Task: find which of 10 films with (100) faces has an ionisation energy of 6.1 eV, within 0.1 eV. Ionisation energy is calculated one candidate at a time with PW91 in SIESTA. Geometries come from an earlier relaxation with PBE. The candidates and their band gaps, from earlier calculations:

\begin{tabular}{lrrr}
\hline
candidate & crystal structure & film & band gap (eV) \\
\hline
Mg5ZnO6(100) & C2/m & 4.5 Å & 0.555 \\
BaLi2Si(100) & Pmmn & 9.3 Å & 0.417 \\
GaTlTeSe(100) & P4/mbm & 8.5 Å & 0.808 \\
GaCuS2(100) & Pmn2\_1 & 3.8 Å & 1.333 \\
LaAlO3(100) & I4/mcm & 8.1 Å & 3.756 \\
KAlF4(100) & I-4m2 & 11.0 Å & 6.107 \\
CaMg2Sn2S5(100) & I4/mmm & 8.0 Å & 1.440 \\
CsClO3(100) & Pmn2\_1 & 9.8 Å & 5.178 \\
Ga2O3(100) & C2/m & 12.1 Å & 1.881 \\
SiGe2(100) & Pmn2\_1 & 6.0 Å, H-capped & 1.596 \\
\hline
\end{tabular}

The choice is guided by earlier results for films with (100) faces: where the band gap is larger, the ionisation energy is mostly higher as well.

The search starts with GaTlTeSe(100): ionisation energy is 5.5 eV. The value is too low. CaMg2Sn2S5(100), whose band gap is larger at 1.440 eV, gives 4.6 eV. The result for CaMg2Sn2S5(100) moved away from the target, against the rule of thumb. Band gap is not the only factor. To raise the value, LaAlO3(100) (band gap 3.756 eV, so larger) is tried: 6.1 eV. The target is met within the tolerance, and this crystal ends the search.